A crystal with a chosen change in volume per atom among yttrium-doped crystals

The goal here is to find, among 11 yttrium-doped crystals, one with a change in volume per atom of 1.28 %, within 0.10 %. Candidates were calculated one after another with PET-MAD-S 1.6 in UPET 0.3.1.

For reference, here is the distance to the site's neighbours of every candidate, taken from previous calculations.

```
candidate  crystal structure                     defect  mean distance to neighbours (Å)
ZrTiC2                  R-3m  Y-doped, cell of 28 atoms                            2.400
TiN                rock salt  Y-doped, cell of 32 atoms                            2.250
ThBiSe                P4/nmm  Y-doped, cell of 24 atoms                            3.247
LaPd2Sb2              P4/nmm  Y-doped, cell of 30 atoms                            3.572
HfB2                  P6/mmm  Y-doped, cell of 54 atoms                            2.546
MgZn3O4                 P3m1  Y-doped, cell of 32 atoms                            2.123
HfNbO4                 P-4m2  Y-doped, cell of 24 atoms                            2.258
PaN                rock salt  Y-doped, cell of 54 atoms                            2.479
LaIn3             Cu3Au type  Y-doped, cell of 32 atoms                            3.304
ScInCu              P6_3/mmc  Y-doped, cell of 36 atoms                            3.160
TiSnPb2O6               P4mm  Y-doped, cell of 40 atoms                            2.221
```

For yttrium-doped crystals, previous calculations suggest a simple rule: where the distance to the site's neighbours is larger, the change in volume per atom is mostly smaller. The next candidate is picked accordingly.

Starting with Y-doped HfNbO4, the calculated change in volume per atom is 2.06 %. That is too high, so a crystal with a larger distance to the site's neighbours comes next: Y-doped HfB2, with a distance to the site's neighbours of 2.546 Å. It gives 1.30 %. This crystal meets the target of 1.28 % and is the one we wanted. The search took two runs.